**Finding the share of V replaced by Cr that gives V3Si (Pm-3n) the wanted volume per atom**

Question: at which share of V replaced by Cr does V3Si (Pm-3n) reach a volume per atom of 12.412 Å³, to within 0.060 Å³? The answer comes from PBEsol calculations run in VASP 6.6.1. Runs exist for 0, 16.7, 50, 83.3 and 100 % and for no other settings.

The first run, at 100 %, gives 11.120 Å³. At the end of the range, the first run gave a value that is too low. That leaves settings on one side only. Next is 83.3 %, which gives 11.325 Å³. The direction was right, the distance not yet. The next run, at 50 %, gives 11.773 Å³. Drawing a straight line through the last two results puts the target near 3 %. The nearest setting we can use is 0 %, with a result of 12.577 Å³. From the last two runs, a linear estimate gives roughly 10 %. The next run is at 16.7 %, the nearest available, and gives 12.295 Å³. Between the neighbouring settings 0 % and 16.7 % the result passes the target of 12.412 Å³, but both miss it by more than the tolerance. So no setting fits. The closest one is 16.7 %, with 12.295 Å³, and a straight line between the two results crosses the target at about 10 %.